## Target mean nearest-neighbour distance for Ti3AlN (Pm-3m): search over pressure

At which pressure does the mean nearest-neighbour distance of Ti3AlN (Pm-3m) come to 2.201 Å, within 0.001 Å? Calculations with PBEsol in VASP 6.6.1 are used to answer this. Calculations are available only at the following settings: 0, 1.5, 3 and 6 GPa.

Starting at 0 GPa, the calculation returns 2.213 Å.

It is known that pressure usually brings the atoms closer together. As the value was too high, the search moved to 1.5 GPa, and the result was 2.207 Å.

A straight line through the last two runs reaches the target at about 3.0 GPa. The nearest available setting is 3 GPa, which gives 2.201 Å.

The deviation from the target is within the tolerance. The search therefore ends.